## Finding the biaxial strain in the (100) plane for a set volume per atom in ZnAgPt2 (Pmmm)

The task is to find the biaxial strain in the (100) plane that brings the volume per atom of ZnAgPt2 (Pmmm) to 15.10 Å³, within 0.03 Å³. Each run uses PET-MAD-S 1.6 in UPET. Runs are possible at -2, -1, 0, +1 and +2 % only.

The initial setting is +2 %, and the result is 15.71 Å³. So far the result is too high, and stretching a crystal usually gives it more volume. The next run therefore uses 0 % and yields 15.35 Å³. A linear estimate from the last two runs puts the target near −1.4 %. The run at −1 %, the closest setting available, gives 15.22 Å³. A straight line through the two latest results meets the target near −1.9 %. The closest available setting is −2 %, which gives 15.10 Å³. This meets the target of 15.10 Å³ within the tolerance, so no further run follows.

The following table gives all runs in the order in which they were made.

| strain (%) | volume per atom (Å³) |
|---|---|
| 2 | 15.71 |
| 0 | 15.35 |
| −1 | 15.22 |
| −2 | 15.10 |